Among 9 crystals that contain cadmium, we seek one with a formation energy of -1.4643 eV/atom to within 0.0300 eV/atom, calculating the formation energy with SevenNet-0 in SevenNet for one candidate at a time. For each candidate, the volume per atom is already available from earlier calculations and is reported below.

```json
[
  {"candidate": "HfCd2SnO6 (I4/m)", "volume per atom (Å³)": 12.90},
  {"candidate": "CdSO4 (Pmn2_1)", "volume per atom (Å³)": 13.07},
  {"candidate": "Zn2CdO3 (Cmc2_1)", "volume per atom (Å³)": 13.78},
  {"candidate": "MgCd3O4 (P3m1)", "volume per atom (Å³)": 15.82},
  {"candidate": "Ba2CdB6O12 (R-3)", "volume per atom (Å³)": 12.85},
  {"candidate": "Mg2ZnCdO4 (P3m1)", "volume per atom (Å³)": 13.41},
  {"candidate": "MgAlGa3CdO8 (R3m)", "volume per atom (Å³)": 11.11},
  {"candidate": "MgZn2Cd2O5 (Cm)", "volume per atom (Å³)": 14.05},
  {"candidate": "Ba4MgCdSn2 (R-3m)", "volume per atom (Å³)": 39.04}
]
```

Earlier results for crystals that contain cadmium indicate that those with a larger volume per atom mostly also have a higher formation energy, and this trend guides the choice of candidates.

The initial calculation, for Ba4MgCdSn2, returns a formation energy of -0.4904 eV/atom. Since the result lies above the target, the next candidate should have a smaller volume per atom. The choice is MgZn2Cd2O5 (14.05 Å³), giving -1.5150 eV/atom. A straight line through the last two results places the target at a volume per atom of about 15.29 Å³. Of the remaining candidates, MgCd3O4 (15.82 Å³) comes closest and gives -1.4082 eV/atom. The search concludes without identifying a suitable crystal. The data gathered so far, together with the search criterion, place the required volume per atom in the range 14.05 Å³ to 15.82 Å³, yet no candidate still awaiting calculation lies in this range. The nearest value, -1.5150 eV/atom, belongs to MgZn2Cd2O5.